Which of 14 point defects in crystals that contain germanium has a maximum gap near the Fermi level of 1.565 eV, to within 0.060 eV? We calculate the maximum gap near the Fermi level for one candidate at a time, using r2SCAN in GPAW 26.7.0. The distance to the site's neighbours of every candidate is already known from earlier calculations, and the values are collected in the following table.

```json
[
  {"candidate": "Si6GeC5", "crystal structure": "P31m", "defect": "Pb-doped, cell of 36 atoms", "mean distance to neighbours (Å)": 2.2603},
  {"candidate": "GeTe", "crystal structure": "R3m", "defect": "Na-doped, cell of 32 atoms", "mean distance to neighbours (Å)": 3.1071},
  {"candidate": "SiGe2", "crystal structure": "I-4m2", "defect": "Sb-doped, cell of 30 atoms", "mean distance to neighbours (Å)": 2.6296},
  {"candidate": "SiGe5N8", "crystal structure": "I-4", "defect": "12.5% O", "mean distance to neighbours (Å)": 1.9451},
  {"candidate": "Ge3Sn3N8", "crystal structure": "C2", "defect": "Al-doped, cell of 28 atoms", "mean distance to neighbours (Å)": 1.8731},
  {"candidate": "CdGeP2", "crystal structure": "I-42d", "defect": "25% In", "mean distance to neighbours (Å)": 2.5647},
  {"candidate": "Si7Ge", "crystal structure": "Cm", "defect": "7.14% Al", "mean distance to neighbours (Å)": 2.4331},
  {"candidate": "GeO2", "crystal structure": "rutile", "defect": "6.25% F", "mean distance to neighbours (Å)": 2.0674},
  {"candidate": "Si2GeC", "crystal structure": "I-42d", "defect": "Sb-doped, cell of 32 atoms", "mean distance to neighbours (Å)": 2.5155},
  {"candidate": "Ge2SiN4", "crystal structure": "spinel", "defect": "In-doped, cell of 28 atoms", "mean distance to neighbours (Å)": 2.1424},
  {"candidate": "Si3Ge2", "crystal structure": "R-3m", "defect": "Sb-doped, cell of 30 atoms", "mean distance to neighbours (Å)": 2.5980},
  {"candidate": "Si3Ge", "crystal structure": "P3m1", "defect": "25% As", "mean distance to neighbours (Å)": 2.4378},
  {"candidate": "Si2GeSnO8", "crystal structure": "Cmm2", "defect": "12.5% H", "mean distance to neighbours (Å)": 2.0469},
  {"candidate": "Si11Ge", "crystal structure": "Pmm2", "defect": "As-doped, cell of 24 atoms", "mean distance to neighbours (Å)": 2.4377}
]
```

For point defects in crystals that contain germanium, earlier results indicate that distance to the site's neighbours and maximum gap near the Fermi level mostly run against each other. A larger distance to the site's neighbours tends to mean a smaller value of maximum gap near the Fermi level, and we let this steer the search.

Beginning with CdGeP2 with 25% In, we find 0.806 eV. The value lies below the target, so the next candidate should have a smaller distance to the site's neighbours. We take GeO2 with 6.25% F, with 2.0674 Å, and obtain 1.721 eV. If the last two results are joined by a straight line, the target falls at a distance to the site's neighbours of about 2.1522 Å. The remaining candidate closest to this is In-doped Ge2SiN4, with 2.1424 Å, and we find 1.506 eV. With this result the search ends, since the crystal matches the target of 1.565 eV.